Using PBEsol in VASP, I searched for the pressure at which GeO2 (rutile) has a minimum optical phonon frequency of 146 cm⁻¹, within 1 cm⁻¹. Only the settings 0, 3, 6 and 9 GPa are open to calculation here.

My first run was at 0 GPa, and the result is 151 cm⁻¹. My first run used a setting at one end of the range, and its value came out too high. That leaves only the settings on one side, so I ran 6 GPa next. It gives 141 cm⁻¹. A straight line through the last two runs reaches the target at about 3.0 GPa. The nearest setting available is 3 GPa, which gives 146 cm⁻¹. With this result the search is finished, after three runs in total.